Calculations with SIESTA at the optB88-vdW level were carried out candidate by candidate to find which of 10 crystals that contain yttrium has an effective electron mass of 0.385 mₑ within 0.010 mₑ. The geometries were taken from earlier relaxations performed with PBEsol. From earlier calculations, the band gap is available for all candidates. These values are listed below.

| candidate | structure | band gap (eV) |
|---|---|---|
| Y2ScAl2GaN6 | C2 | 1.097 |
| Y3CF5 | P-62m | 1.264 |
| Y3Ga2InN6 | P3m1 | 0.983 |
| Y2ScGaN4 | R-3m | 0.599 |
| Y4AlN5 | R-3m | 0.311 |
| La2YAl3O9 | Cmmm | 3.314 |
| YScInN3 | P3m1 | 1.188 |
| YScHf2O7 | C2 | 4.579 |
| LuYAl2O6 | P-3m1 | 3.714 |
| YScGaInN4 | R3m | 0.983 |

In earlier results for crystals that contain yttrium, crystals with a larger band gap mostly had a larger effective electron mass as well, which guides the selection here.

We began with Y3CF5, whose effective electron mass comes out as 0.602 mₑ. The value lies above the target, and the next candidate, Y2ScGaN4, has a smaller band gap of 0.599 eV. It yields 0.323 mₑ. Since the result falls short of the target, we moved to a larger band gap and calculated YScInN3 (1.188 eV), obtaining 0.471 mₑ. As the result is too high, Y3Ga2InN6 was taken next because of its smaller band gap, 0.983 eV, and it gives 0.194 mₑ. Being too low, this led us to a candidate with a larger band gap, namely Y2ScAl2GaN6 (1.097 eV), for which the calculation gives 0.380 mₑ. The search therefore ends with this crystal, which is the one that was sought.